We determine the pressure at which the lattice parameter a of P3N5 (Imm2) reaches 2.6158 Å within 0.0008 Å, using PET-OMat-S calculations in UPET. Calculations are available only at the following settings: 0, 2, 4 and 6 GPa.

The first run, at 0 GPa, gives 2.6267 Å. The current value is too high. Since pressure usually shortens the lattice parameters, the next run uses 2 GPa and gives 2.6210 Å. Taking the last two results as linear gives about 3.8 GPa for the target. The nearest available setting is 4 GPa, with 2.6154 Å. With this result inside the tolerance, the search concludes after three runs.

The following table gives each run described above, in the order in which it was made.

```
pressure (GPa)   a (Å)
0               2.6267
2               2.6210
4               2.6154
```